Among 8 films that contain tantalum, we looked for an ionisation energy of 7.017 eV to within 0.070 eV, calculating one candidate at a time with revTPSS in VASP. We did not relax the structures again. They had been relaxed earlier with PBEsol.

Earlier calculations had given the band gap for every candidate, as shown in the following table.

| candidate | crystal structure | film | band gap (eV) |
|---|---|---|---|
| TaNbO5(100) | Pmn2_1 | 9.6 Å | 2.19 |
| Ta3In3Se4O8(001) | – | 8 Å, Se at the surface | 0.50 |
| MgTa2O6(100) | P4_2/mnm | 9.5 Å | 3.45 |
| Ta3In3Te4O8(001) | – | 8 Å, Te at the surface | 0.25 |
| TaInO4(001) | – | 8 Å, O at the surface | 2.80 |
| TaAlO4(010) | C2/c | 15.0 Å | 3.15 |
| Ta2O5(010) | Pmmn | 19.5 Å | 1.01 |
| YTaO4(010) | P2_1/c | 7.4 Å | 3.63 |

Among films that contain tantalum, a larger band gap had mostly gone with a higher ionisation energy in earlier results, and we chose candidates accordingly.

1. We started with MgTa2O6(100), which gave 8.075 eV.
2. Too high. The next candidate, TaNbO5(100), had a smaller band gap of 2.19 eV and came out at 6.165 eV.
3. Joining the last two results by a straight line gave a band gap of about 2.75 eV. We took TaInO4(001), the nearest remaining candidate at 2.80 eV, and got 6.577 eV.
4. Since the result was too low, we chose TaAlO4(010), with a larger band gap (3.15 eV). Its result was 6.995 eV.

This was the crystal we were looking for, so the search ended after four runs.